At which pressure does the density of Au (fcc) reach 18.502 g/cm³, to within 0.030 g/cm³? We answer this with PBE calculations in CP2K. Keep in mind that runs can be done only at 0, 1.5, 3, 4.5 and 6 GPa.

We start at 0 GPa and obtain 18.319 g/cm³. Because pressure raises the density, a value that is too low calls for 1.5 GPa next. This run gives 18.497 g/cm³. That is close enough to the target of 18.502 g/cm³, and the search stops.